### Which biaxial strain in the (11-20) plane brings GaInAs2 (R-3m) to the wanted Fermi velocity?

This report tracks a search: we vary the biaxial strain in the (11-20) plane for GaInAs2 (R-3m) until its Fermi velocity reaches 7.075 ×10⁵ m/s within 0.020 ×10⁵ m/s, calculating with r2SCAN-L in VASP 6.6.1. A relaxation with r2SCAN provides the crystal structures for these calculations. We restrict the search to -0.75, 0, +0.75 and +1.5 %, since the setup allows runs at these settings only.

We begin with a run at 0 %, which gives 7.230 ×10⁵ m/s.
Since the value is too high and one point gives no direction, we make a second run at +1.5 %. It yields 7.020 ×10⁵ m/s.
We now know the target lies between 0 % and +1.5 %. A run at +0.75 %, in between, gives 7.126 ×10⁵ m/s.
The results for the neighbouring settings +0.75 % and +1.5 % straddle 7.075 ×10⁵ m/s, and neither is close enough. The search settles on +0.75 %, the closer of the two, with 7.126 ×10⁵ m/s. A linear fit between them reaches the target at about +1.11 %.

The next table summarizes all runs described above, in the order in which we carried them out.

```
strain (%)  mean Fermi velocity (×10⁵ m/s)
0                                    7.230
1.5                                  7.020
0.75                                 7.126
```